# On the choice of thickness of a film with (10-10) faces for a given mean nearest-neighbour distance of ThRh2 (P6_3/mmc)

Calculations with PBEsol, performed in the unnamed code, are used to determine the thickness of a film with (10-10) faces at which the mean nearest-neighbour distance of ThRh2 (P6_3/mmc) equals 2.63 Å to within 0.01 Å. Calculations are available only at the following settings: 4, 8.1, 12.1 and 16.2 Å.

Starting at 12.1 Å, one obtains 2.67 Å. The result lies above the target. To establish which way to proceed, the calculation is repeated at 16.2 Å, with the result 2.69 Å. Since the last change led away from the target, 8.1 Å, on the other side, is tried next and gives 2.64 Å. The result lies within the tolerance, so the search is concluded.